Adjusting biaxial strain in the (10-10) plane to reach a chosen mean nearest-neighbour distance in Ti4Al2CN (P-3m1)

Aim: find the biaxial strain in the (10-10) plane at which the mean nearest-neighbour distance of Ti4Al2CN (P-3m1) reaches 2.213 Å, within 0.002 Å. Calculations with PET-OMAD-S in UPET answer this. Only the settings -3.6, -2.4, -1.2 and 0 % can be computed.

The search starts at 0 %. The result is 2.262 Å. The value is too high. We know that stretching a crystal usually moves its atoms apart. So we move to -2.4 %. The result is 2.229 Å. From the last two runs, a straight line puts the target at about -3.6 %. At -3.6 %, the closest setting, the run gives 2.213 Å. This is close enough. The search stops.